For Ba2HfPbO6 (P4/mmm), which strain along [001] under uniaxial stress gives a uniaxial stress of 2.357 GPa? Within 0.600 GPa is close enough. Calculations with r2SCAN+SOC in the unnamed code will tell. Calculations can be run at -2.4, -1.2, +1.2 and +2.4 %, and at no other setting.

We start at -1.2 %. The result is -3.070 GPa.

The current value is too low. It is known that more stretching needs more tensile stress. This points towards +1.2 %, which gives 2.736 GPa. The result falls within the tolerance. No further runs are needed.